# Controlling the band gap of Ga2O3 (R-3c) through the biaxial strain in the (0001) plane

To locate the biaxial strain in the (0001) plane giving a band gap of 4.05 eV (within 0.02 eV) for Ga2O3 (R-3c), a series of HSE06@PBE calculations was run in GPAW. The geometries used here were taken from earlier relaxations with PBE. The grid of settings comprised -1, -0.5, 0, +0.5 and +1 % only.

Starting at 0 %, we obtained 3.97 eV. The value was too low. To establish which way to proceed, a second run was carried out at -1 %, with the result 4.14 eV. A straight line through the last two runs reached the target at about -0.47 %. The nearest available setting was -0.5 %, which gave 4.06 eV. With this result inside the tolerance, the search ended.

Each calculation reported in this section appears in the table below, in the order in which it was run.

```json
[
  {"strain (%)": 0, "band gap (eV)": 3.97},
  {"strain (%)": -1, "band gap (eV)": 4.14},
  {"strain (%)": -0.5, "band gap (eV)": 4.06}
]
```